**Search over strain along [010] under uniaxial stress for a set maximum atomic spin moment in Fe3CoB4 (Pm)**

This entry looks for the strain along [010] under uniaxial stress at which Fe3CoB4 (Pm) has a maximum atomic spin moment of 1.31 μB, within 0.01 μB. The runs use RPBE in SIESTA. Before these calculations, each structure had been relaxed with PBE. The choice of setting is limited to -3, -1.5, 0, +1.5 and +3 %.

The first run, at 0 %, gives 1.36 μB. The value lies above the target. A second point is needed. At −1.5 %, the result is 1.37 μB. The value moved away from the target. The search turns to +3 %, on the other side. The result is 1.31 μB. This lies close enough to the target of 1.31 μB. The search stops after three runs.